For Ti2CS (P6_3/mmc), what pressure gives a lattice parameter c of 11.0619 Å within 0.0080 Å? Calculations with PBEsol, done in the unnamed plane-wave code, will tell us. Runs were not possible at arbitrary settings. We could use 0, 2.5, 5 and 10 GPa and no others.

We begin at 0 GPa and obtain 11.1408 Å. The result so far is too high. Since pressure usually shortens the lattice parameters, the next setting should lie on the side that corrects this, so we ran 2.5 GPa, which gave 11.0991 Å.

Assuming the result changes linearly through the last two runs, the target lies at about 4.7 GPa. Using the nearest possible setting, 5 GPa, we obtain 11.0600 Å. This meets the target within the tolerance, and the search stops here. All together, three runs were made.

Here are the same runs again as a table, in the order in which they were made.

| pressure (GPa) | c (Å) |
|---|---|
| 0 | 11.1408 |
| 2.5 | 11.0991 |
| 5 | 11.0600 |